Calculations with SIESTA, using BLYP, are performed candidate by candidate in order to find which of 10 films that contain oxygen has an electron affinity of 2.0 eV, within 0.1 eV. The geometries used here are those obtained from an earlier relaxation with PBE. From earlier work, the band gap is available for each of the candidates, and is collected in the following table.

| candidate | crystal structure | film | band gap (eV) |
|---|---|---|---|
| LaAsO3(001) | P2_1/m | 12.1 Å | 2.7 |
| ScAlGa2O6(100) | – | 12 Å, Sc at the surface | 3.4 |
| SiO2(110) | C222_1 | 13.2 Å | 1.5 |
| YAlO3(11-20) | R-3c | 10.6 Å | 4.1 |
| MgV2O6(010) | C2/m | 3.5 Å | 2.4 |
| AlGa2InO6(100) | – | 12 Å, In at the surface | 2.3 |
| MgAlGaO4(11-20) | R3m | 4.8 Å | 2.7 |
| Li2NbBiO6(11-20) | R-3 | 7.9 Å | 0.9 |
| Li2ZrO3(010) | C2/c | 13.6 Å | 2.9 |
| TiGeO4(010) | Cmmm | 6.5 Å | 1.8 |

In earlier results for films that contain oxygen, the band gaps and electron affinities have mostly moved in opposite directions, a larger band gap usually meaning a smaller electron affinity. The selection follows this pattern.

First in line is Li2ZrO3(010), with a calculated electron affinity of 2.2 eV.

Being too high, the result points towards a larger band gap. The choice falls on ScAlGa2O6(100) (3.4 eV), which gives 2.9 eV.

Against expectation, ScAlGa2O6(100) lies further from the target than before, which shows that the band gap alone does not decide the outcome. We proceed with the search. As the result exceeds the target, the next candidate should have a larger band gap. YAlO3(11-20), with 4.1 eV, yields 2.0 eV.

The target of 2.0 eV is matched to within the tolerance, and the search among the crystals stops here.